**Matching a wanted surface energy among films with (110) faces that contain nickel**

We search 9 films with (110) faces that contain nickel for a surface energy of 1.742 J/m², allowing a deviation of 0.040 J/m². The calculations, one candidate at a time, use PBE in Quantum ESPRESSO 7.5. For every candidate the mean nearest-neighbour distance is known from earlier calculations, and the table below summarises these values.

```
candidate      crystal structure   film  mean nearest-neighbour distance (Å)
TiAlNiRu(110)               P4mm  4.3 Å                                 2.47
MnNi(110)              CsCl type  4.1 Å                                 2.45
LiInCdNi(110)              F-43m  6.8 Å                                 2.72
Hf2NiRu(110)              P4/mmm  9.1 Å                                 2.64
AlNi(110)              CsCl type  6.1 Å                                 2.46
VNiSi(110)          half-Heusler  5.8 Å                                 2.32
Fe2CoNi(110)              P4/mmm  8.2 Å                                 2.41
MnNi2Sn(110)             Heusler  8.6 Å                                 2.54
NiCuAgSn(110)              F-43m  6.6 Å                                 2.65
```

Among films with (110) faces that contain nickel, earlier results show that the surface energy is mostly lower when the mean nearest-neighbour distance is larger, which gives us a sensible order in which to test the candidates. The first candidate is AlNi(110), and the calculation gives 1.561 J/m². The result lies below the target. Following the rule of thumb, we pick a crystal whose mean nearest-neighbour distance is smaller, namely Fe2CoNi(110) (2.41 Å), and obtain 1.913 J/m². A straight line through the last two results puts the target at a mean nearest-neighbour distance of about 2.43 Å. Of the candidates left, MnNi(110) is closest, at 2.45 Å. It gives 1.727 J/m². That makes this crystal the one sought, and no further candidates need to be checked.